Sequential PET-OMat-S calculations in UPET are used to identify, among 13 crystals that contain titanium, a crystal with a Young's modulus of 242.57 GPa within 10.00 GPa.

From earlier calculations, the candidates have the following formation energies:

| candidate | structure | formation energy (eV/atom) |
|---|---|---|
| TiVSiGe | Cm | −0.3443 |
| Ti4Co3Ni | Im-3m | −0.3739 |
| Ti2VNiSi4 | Pm | −0.4502 |
| HfTiC2 | P6_3mc | −0.3973 |
| Ti6CrSiC4 | P-6m2 | −0.6853 |
| HfTi2CN2 | I4/mmm | −1.4750 |
| Sc3TiN4 | Pm-3m | −1.9048 |
| TiAl2 | Cmmm | −0.4415 |
| HfTiVN3 | P-3m1 | −1.5101 |
| TiNbAl2Pt4 | P4/mmm | −0.8081 |
| ZrTiNi8As4 | Cmmm | −0.4830 |
| Zr2Ti5C3N4 | R3m | −1.3712 |
| HfTiCuSb3 | Pmm2 | −0.3047 |

Among crystals that contain titanium, previous calculations indicate that those with a higher formation energy mostly have a lower Young's modulus, which is used to select the next candidate.

1. Initial candidate: Sc3TiN4, with 389.30 GPa.
2. The next candidate, Zr2Ti5C3N4, has a higher formation energy of −1.3712 eV/atom, chosen because the last result was too high. Its result is 387.94 GPa.
3. This is above the target, so the next candidate has a higher formation energy: Ti6CrSiC4, with a formation energy of −0.6853 eV/atom. It gives 273.71 GPa.
4. Linear estimate: formation energy of about −0.4983 eV/atom. Among the remaining candidates, ZrTiNi8As4 (−0.4830 eV/atom) is nearest and yields 161.52 GPa.

We find no crystal that meets the criterion. The expected formation energy lies between −0.6853 eV/atom and −0.4830 eV/atom, as inferred from the computed values and the rule used to select candidates. None of the candidates not yet computed has a formation energy in that range. The closest computed value, 273.71 GPa, belongs to Ti6CrSiC4.